### Matching a Young's modulus within crystals of space group R-3m

Among 13 crystals of space group R-3m, one with a Young's modulus of 484 GPa (tolerance 20 GPa) is wanted. Candidates are calculated singly with PET-OMAD-S in UPET. For each candidate, the volume per atom is already known from previous calculations:

| candidate | volume per atom (Å³) |
|---|---|
| InTlS2 | 23.420 |
| LiBiTe2 | 28.395 |
| Ge2SeS | 20.233 |
| GaHgSe2 | 21.244 |
| NbV2B6 | 8.210 |
| SrSi2 | 24.196 |
| AlCuTe2 | 21.663 |
| Al2AsP | 16.953 |
| RbLaCl4 | 31.026 |
| AlAuTe2 | 23.523 |
| Rh | 13.478 |
| Mg2AlIn3S8 | 21.324 |
| Zr2VB6 | 9.342 |

Previous results for crystals of space group R-3m show volume per atom and Young's modulus moving in opposite directions in most cases, with a larger volume per atom usually paired with a lower Young's modulus. This guides the selection.

1. The search begins with InTlS2, whose Young's modulus is 63 GPa.
2. The value falls short. NbV2B6, with a smaller volume per atom of 8.210 Å³, is tried next and gives 478 GPa.

It is the crystal that was looked for, found after two runs.